Among 15 crystals that contain magnesium, the task is to find one with a volume per atom of 31.5 Å³, within 0.8 Å³. The volume per atom is calculated with r2SCAN in the unnamed code, one candidate at a time. The following table gives the mean atomic mass of every candidate. These values are known beforehand.

```
candidate	structure	mean atomic mass (u)
Ca3MgSe4	Imm2	57.6
Mg2CdWTe6	Imm2	111.0
MgSnAsP	I2_12_12_1	62.2
Mg2Cd2TeS3	Cm	62.2
MgSn3C4N8	R-3m	33.8
MgSnO3	Cmcm	38.2
MgCdGe2P4	I-4	50.7
MgIn4HgS8	F-43m	67.2
Mg2Ni3P	R-3m	42.6
Mg3InC	Pm-3m	39.9
MgCdSe2	P-4m2	73.7
Mg5TeSe3S	Imm2	51.8
Mg6SbAs3	R-3m	49.2
Mg2Zn2CdTe5	Imm2	93.0
Mg2ZnSi2	P2/c	34.0
```

Among crystals that contain magnesium, a higher mean atomic mass has mostly gone together with a larger volume per atom in earlier results, and the search uses this to choose the next candidate.

First, Mg2Ni3P is calculated, giving 12.6 Å³. Since the value is too low, the next choice is Mg2CdWTe6, with a higher mean atomic mass of 111.0 u. The result is 38.4 Å³. A linear estimate from the last two results places the target near a mean atomic mass of 92.7 u. The closest remaining candidate is Mg2Zn2CdTe5 (93.0 u), which gives 31.9 Å³. This is the crystal the search was looking for.